### The mean nearest-neighbour distance of Hg3Te2S (P3m1) as a function of share of Hg replaced by Zn

A series of PBE calculations in GPAW was undertaken to establish the share of Hg replaced by Zn at which the mean nearest-neighbour distance of Hg3Te2S (P3m1) lies within 0.0100 Å of 2.5051 Å. The runs are restricted to 0, 11.1, 44.4, 77.8 and 100 %, and no other settings are available.

The initial run was made at 44.4 % and produced 2.5869 Å.

The value exceeds the target, but from one run it cannot be told which way to go. A second calculation at 100 % was carried out for this reason and yielded 2.5100 Å. This lies within the tolerance of the target, and the search is concluded after two runs.